The target is a band gap of 1.6 eV, with a tolerance of 0.1 eV. We compute candidates from 13 crystals of space group Cm one after the other, using MS2 in GPAW 26.7.0. Before these calculations, we relax the crystal structures with r2SCAN. The following table gives the known mean atomic mass of each candidate:

| candidate | mean atomic mass (u) |
|---|---|
| Si2GeSn | 61.9 |
| Sc2AlGaO6 | 28.3 |
| Ga4In2As3P3 | 68.9 |
| AlGa3P4 | 45.0 |
| ZnGaCuSe3 | 72.6 |
| ScZnCuSe3 | 68.5 |
| AlGa6InN8 | 42.0 |
| Ga3InN4 | 47.5 |
| ScInN2 | 46.9 |
| WSiGe | 94.9 |
| YScAlN3 | 33.8 |
| Al5Sb2P3 | 47.1 |
| Sc2TiGeO7 | 29.3 |

Among crystals of space group Cm, a higher mean atomic mass has mostly gone together with a smaller band gap in earlier results, and the search makes use of this.

1. We start with Ga3InN4. The calculation gives 1.0 eV.
2. This is too low, so we take a crystal with a lower mean atomic mass next: AlGa6InN8, whose mean atomic mass is 42.0 u. It gives 1.7 eV.

The result lies within the tolerance. We take this crystal as the answer and end the search.